Screening crystals that contain tellurium for a target minimum direct gap

Calculations with PBE0 in VASP 6.6.1 were run on one candidate at a time to find which of 11 crystals that contain tellurium had a minimum direct gap of 2.4 eV, within 0.1 eV.

For each candidate, volume per atom was available from earlier calculations and is shown here.

| candidate | structure | volume per atom (Å³) |
|---|---|---|
| Cu2HgSnTe4 | I-42m | 30.30 |
| ZnTe | P6_422 | 25.97 |
| Cu2HgGeTe4 | I-42m | 28.66 |
| AlCd2AgTe4 | I-42m | 32.97 |
| AlCd2AuTe4 | I-42m | 32.51 |
| AlCd2CuTe4 | I-42m | 31.26 |
| NaAlCd2Te4 | I-42m | 34.75 |
| Pb4TeSe3 | Cmmm | 30.53 |
| LiAlCd2Te4 | I-42m | 32.56 |
| MgSnPbTe3 | P3m1 | 30.95 |
| CdTe | P6_422 | 31.21 |

Candidates were picked using a trend seen in earlier results for crystals that contain tellurium, where those with a larger volume per atom mostly showed a larger minimum direct gap.

For the first candidate, AlCd2AuTe4, the calculated minimum direct gap was 1.9 eV. The result was below the target, so the next candidate had a larger volume per atom. This was AlCd2AgTe4 (32.97 Å³), which gave 2.4 eV. This crystal was within the tolerance of the target, and the search ended after two runs.